# Screening of single layers for a target electron affinity

Among 14 single layers, a crystal with an electron affinity of 4.38 eV within 0.06 eV is sought. The electron affinity is calculated for one candidate at a time, with PBE+D3 in Quantum ESPRESSO. All structures had previously been relaxed using PBE+D3(BJ). Listed below is the band gap of every candidate, as known from earlier calculations.

| candidate | band gap (eV) |
|---|---|
| LiBiCl4 | 2.9 |
| Bi2Te2S | 1.0 |
| Sb2TeSe2 | 0.9 |
| LaIO | 3.5 |
| Bi3SbTe6 | 0.9 |
| GaS | 2.4 |
| BiSbTe3 | 0.8 |
| CaHBr | 4.2 |
| GaSe | 2.0 |
| SnSe2 | 0.8 |
| MgZnCl4 | 4.6 |
| Bi2Te2Se | 0.9 |
| ZnCdCl4 | 4.1 |
| InS | 1.9 |

The choice is guided by earlier results for single layers, in which a larger band gap mostly came with a smaller electron affinity.

The first candidate is GaS, with a calculated electron affinity of 3.85 eV.

With the result too low, Bi2Te2S is calculated next, as its band gap of 1.0 eV is smaller. The value obtained is 4.42 eV.

The crystal sought is thereby found, and no further candidates are examined.